Calculations with PBE in VASP are used to determine the shear strain between [1-100] and [11-20] at which the maximum atomic spin moment of Mn3Co3AsP2 (P-62m) comes to 2.960 μB, within a tolerance of 0.004 μB. In answering it, we can draw only on calculations at 0, +2.25, +4.5 and +6.75 %, the settings at which runs are possible.

We begin at 0 %, where the calculation yields 2.926 μB. With the first setting at the end of the range giving a value that is too low, there is only one direction left in which to look. The search therefore continues with +2.25 %, which yields 2.961 μB.

This lies within the tolerance of the target, so the search ends here. If we interpolate between the calculated points, the value of exactly 2.960 μB corresponds to roughly +2.19 %.